Among 13 crystals of three elements, we look for a band gap of 1.974 eV, within 0.300 eV, by computing one candidate at a time with HSE03 in the unnamed code. A preceding relaxation with PBEsol provides the crystal structures used here. The following table gives the known mean atomic mass of each candidate.

| candidate | mean atomic mass (u) |
|---|---|
| Ge3CO8 (C2) | 30 |
| BaTiO3 (cubic perovskite) | 47 |
| SrTiO3 (I4/mcm) | 37 |
| Zn4Te3S (Pmm2) | 85 |
| Cr2FeO4 (spinel) | 32 |
| Li5BrCl4 (I4/mmm) | 26 |
| RbV2O5 (Pmmn) | 33 |
| ZnCuO2 (P-4m2) | 40 |
| CaSO4 (Pmn2_1) | 23 |
| MgZnO2 (P-4m2) | 30 |
| InAu12Sb3 (Fmm2) | 178 |
| CaSn3S4 (Pm-3m) | 66 |
| CrBiO3 (R32) | 62 |

The choice of candidates follows a trend seen in earlier results for crystals of three elements. In these, a higher mean atomic mass usually comes with a smaller band gap. For Li5BrCl4, the first candidate, the calculation gives 6.924 eV. To bring the value down, we move to Zn4Te3S, which has a higher mean atomic mass (85 u). Its result is 1.753 eV. This crystal fulfils the criterion, which concludes the search.